Among 14 tantalum-doped crystals that contain oxygen, I look for one with a change in volume per atom of -0.59 %, within 0.09 %, calculating one candidate at a time with r2SCAN in the unnamed plane-wave code. From earlier calculations, the candidates have the following values of distance to the site's neighbours.

| candidate | crystal structure | defect | mean distance to neighbours (Å) |
|---|---|---|---|
| Ba3Nb2O8 | R-3m | Ta-doped, cell of 26 atoms | 1.850 |
| BaNb4O6 | P4/mmm | Ta-doped, cell of 33 atoms | 2.069 |
| ReMoO6 | P4mm | Ta-doped, cell of 32 atoms | 1.977 |
| Ga2O3 | C2/m | Ta-doped, cell of 40 atoms | 1.954 |
| ReO3 | P6_322 | Ta-doped, +1.5% biaxial strain in the (0001) plane, cell of 24 atoms | 1.975 |
| LaSbO4 | Pbcn | Ta-doped, cell of 48 atoms | 2.002 |
| CaMoO4 | I4_1/a | Ta-doped, cell of 48 atoms | 1.865 |
| Ba2ZrO4 | I4/mmm | Ta-doped, cell of 35 atoms | 2.021 |
| ZrHfSiGeO8 | I-4 | Ta-doped, cell of 48 atoms | 2.178 |
| LaNbO4 | I4_1/a | Ta-doped, cell of 48 atoms | 1.869 |
| CaWO4 | I4_1/a | Ta-doped, cell of 24 atoms | 1.868 |
| MgMoO4 | C2/m | Ta-doped, cell of 24 atoms | 1.847 |
| Hf2CO | R-3m | Ta-doped, cell of 28 atoms | 2.292 |
| Na2MoO4 | spinel | Ta-doped, cell of 28 atoms | 1.856 |

Among tantalum-doped crystals that contain oxygen, a larger distance to the site's neighbours mostly goes with a smaller change in volume per atom, according to earlier results. That guides which candidate I try. My first calculation is for Ta-doped Na2MoO4 and gives 1.22 %. That is too high, so I take a crystal with a larger distance to the site's neighbours next: Ta-doped ZrHfSiGeO8, whose distance to the site's neighbours is 2.178 Å. It gives -0.61 %. That is within the tolerance, so this is the crystal the search was for.